Using r2SCAN+D3(BJ)-ATM in the unnamed plane-wave code, I search for the biaxial strain in the (10-10) plane at which the density of Ti2GeC (P6_3/mmc) equals 5.61 g/cm³, within 0.01 g/cm³. The settings at which I am able to carry out runs are 0, +0.5, +1 and +1.5 %.

A run at 0 % comes first, and it yields 5.69 g/cm³.

My result is too high at this point. Since stretching a crystal usually lowers its density, the next setting should be +1 %. It gives 5.61 g/cm³. This result, 5.61 g/cm³ at +1 %, is within the tolerance, so the search ends after two runs.